### Choosing the pressure that gives SiGeO4 (P321) a wanted volume per atom

This search concerns SiGeO4 (P321) and its volume per atom. The target is 16.1 Å³, with a tolerance of 0.1 Å³. The setting to vary is the pressure, and the runs use SevenNet-l3i5 in SevenNet. The only settings that can be computed are 0, 3, 6 and 9 GPa.

We begin with a run at 9 GPa. This gives 14.6 Å³.

The last value was too low. It is known that pressure lowers the volume per atom. We therefore try 3 GPa. With this setting the result is 16.1 Å³.

That meets the target of 16.1 Å³. No further runs are needed.